## Tuning the maximum zone-centre vibration frequency of MgTe (wurtzite) through the share of Te replaced by S

The task was to set the share of Te replaced by S so that MgTe (wurtzite) had a maximum zone-centre vibration frequency of 334 cm⁻¹, within 4 cm⁻¹. Calculations with r2SCAN in the unnamed code answered it. Runs were possible only at 0, 25, 50, 75 and 100 %.

We started at 75 %. The result was 344 cm⁻¹. This was too high. With one run only, the direction was unknown. A run at 100 % gave 353 cm⁻¹. From the last two runs, a straight line gave about 47 %. We took 50 %, the closest available. It gave 333 cm⁻¹. This was within the tolerance. The search stopped.

Here is the full record of runs, from first to last.

```
share replaced (%)  max. vibration at Γ (cm⁻¹)
75                                         344
100                                        353
50                                         333
```